Search over 12 crystals that contain zinc for a formation energy of -1.216 eV/atom, within 0.030 eV/atom. One MACE-MPA-0+D3(BJ) calculation per candidate, run in MACE 0.3.16.

The table lists the mean atomic mass, known beforehand, for each candidate.

| candidate | structure | mean atomic mass (u) |
|---|---|---|
| SrZn2O3 | Immm | 44.40 |
| Zn3SO2 | Cmc2_1 | 43.37 |
| Mg2ZnCdS4 | C2/m | 44.33 |
| Zn5CdSe2S4 | Cm | 60.46 |
| ZnGa6SiN8 | Pm | 38.99 |
| Zn2CdSe3 | P3m1 | 80.01 |
| Mg5Zn3S8 | R3m | 35.88 |
| MgZn2Te3 | P3m1 | 89.64 |
| ZnAl4As4Se | R3m | 55.20 |
| Mg3ZnSi4N8 | P1 | 22.67 |
| ZnSe | R3m | 72.18 |
| ZnTe | wurtzite | 96.49 |

For crystals that contain zinc, earlier results link mean atomic mass and formation energy: where the mean atomic mass is higher, the formation energy is mostly higher as well. This sets the order of the search.

Mg3ZnSi4N8 is calculated first and gives -1.265 eV/atom. To bring the value up, Mg5Zn3S8 is chosen for its higher mean atomic mass (35.88 u). Result: -1.231 eV/atom. This crystal matches the target within the tolerance, which ends the search after two runs.